To find the biaxial strain in the (0001) plane that brings the density of ZrSiC2 (P3m1) to 4.53 g/cm³ (within 0.01 g/cm³), a series of r2SCAN calculations was run in GPAW. Runs are available only at -4.5, -3, -1.5 and 0 %.

A first calculation at 0 % returns 4.46 g/cm³. So far the value is too low, and stretching a crystal usually lowers its density. On that basis -1.5 % is next. Outcome: 4.53 g/cm³. Since this is within tolerance, the search ends after two runs.